Goal: find, among 11 crystals of three elements, a crystal whose effective hole mass is within 0.07 mₑ of 1.93 mₑ. The effective hole mass of each candidate is calculated separately with PBE in GPAW with local orbitals. Lattice parameters and atomic positions were fixed at the values from a PBEsol relaxation.

The table below lists the band gap of every candidate, taken from earlier calculations.

| candidate | structure | band gap (eV) |
|---|---|---|
| In2IBr | C2/m | 0.92 |
| Al3In2P5 | Imm2 | 1.30 |
| ZrGeO4 | Cmmm | 1.21 |
| AgPN2 | I-42d | 2.06 |
| MgZnSe2 | P3m1 | 1.69 |
| Al2AsP | P3m1 | 1.73 |
| ZnCdTe2 | P3m1 | 0.84 |
| ZrCoP | half-Heusler | 1.32 |
| ZnGa2Se4 | I-4 | 1.59 |
| Al4GaP5 | I-4 | 1.63 |
| Si3SnO8 | C2 | 3.58 |

Earlier results show a trend for crystals of three elements. Those whose band gap is larger mostly have a larger effective hole mass, and this guides the selection.

1. First, ZnGa2Se4 is calculated. Its effective hole mass is 0.28 mₑ.
2. Too low. Next is Si3SnO8, whose band gap is larger at 3.58 eV. Result: 3.77 mₑ.
3. The result exceeds the target. Moving to a smaller band gap, we take AgPN2 (2.06 eV), which gives 1.25 mₑ.

After three runs, the search ends without a match. The results and the guiding rule place the required band gap between 2.06 eV and 3.58 eV, but no untried candidate falls in that interval. The nearest value came from AgPN2, with 1.25 mₑ.